The aim is to find the pressure at which the mean nearest-neighbour distance of B6PN5 (P-62m) equals 1.4942 Å to within 0.0006 Å. Calculations were performed with rev-vdW-DF2 in VASP. The computed settings are restricted to 0, 1.5, 3, 4.5 and 6 GPa.

A first run was made at 6 GPa. It gives 1.4881 Å.

The result is too low. The side of the next step is fixed by the fact that pressure usually brings the atoms closer together, and the run at 3 GPa gave 1.4931 Å.

The value approached the target but did not reach it. The next run, at 0 GPa, yields 1.4988 Å.

Since the results at 0 GPa and 3 GPa bracket the target, 1.5 GPa was chosen next. It gives 1.4959 Å.

The search ends without a setting within the tolerance. The target of 1.4942 Å falls between the results at 1.5 GPa and 3 GPa, which are neighbours. Of these, 3 GPa comes closest with 1.4931 Å. A linear estimate puts the target at about 2.4 GPa.

Table of all runs, in order of execution:

```
pressure (GPa)  mean nearest-neighbour distance (Å)
6                                            1.4881
3                                            1.4931
0                                            1.4988
1.5                                          1.4959
```